Task: among 15 crystals that contain tin, identify one whose band gap is 0.744 eV to within 0.100 eV. The band gap is obtained with SCAN calculations in VASP, one crystal at a time. Before these calculations, the structures were relaxed with LDA.

For every candidate the mean atomic mass is known in advance:

| candidate | mean atomic mass (u) |
|---|---|
| Ba6SnPbO2 (P4/mmm) | 118.19 |
| Si2GeSn (Pmma) | 61.88 |
| GeSn5N8 (Pm) | 55.59 |
| Hf2GeSnO8 (Pm) | 56.36 |
| Ba2TiSnO6 (Fm-3m) | 53.72 |
| Sr2TiSnO6 (I4/m) | 43.78 |
| MoSn2 (P6_222) | 111.12 |
| Mg2TiSn3O10 (Cm) | 38.29 |
| V2GeSnC2 (P3m1) | 52.87 |
| SnTe2 (Fd-3m) | 124.64 |
| Ba6GeSnO2 (P4/mmm) | 104.73 |
| Ba2SrCaSn4O12 (I4/mmm) | 53.46 |
| Sr2TaSnO6 (P4/mmm) | 57.09 |
| Hf2GeSnC2 (P3m1) | 95.39 |
| Sn3N4 (P6_3/m) | 58.88 |

In earlier results for crystals that contain tin, the mean atomic mass and band gap mostly move in opposite directions, a higher mean atomic mass going with a smaller band gap. This shapes the choice.

Candidate 1 is Sn3N4, with a band gap of 0.579 eV. Too low. We therefore take GeSn5N8, whose mean atomic mass is lower (55.59 u), and obtain 0.734 eV. GeSn5N8 meets the target with 0.734 eV, after two runs.